The aim here is to find the biaxial strain in the (100) plane at which the density of WMo3Se3S5 (Cm) reaches 6.29 g/cm³, to within 0.02 g/cm³. This was done with calculations using PET-MAD-S 1.6+D3(BJ) in UPET 0.3.1. Because the available runs cover just -1.5, -0.75, 0, +0.75 and +1.5 %, the question can only be answered to the resolution of these settings.

The search began with a run at 0 %, giving 6.38 g/cm³.

It is known that stretching a crystal usually lowers its density. As the result up to this point was too high, this pointed towards +1.5 %, which gave 6.22 g/cm³.

A straight line through the last two runs reaches the target at about +0.84 %. The nearest available setting is +0.75 %, which gives 6.30 g/cm³.

The run at +0.75 % gives 6.30 g/cm³, close enough to 6.29 g/cm³, and the search stopped here after three runs.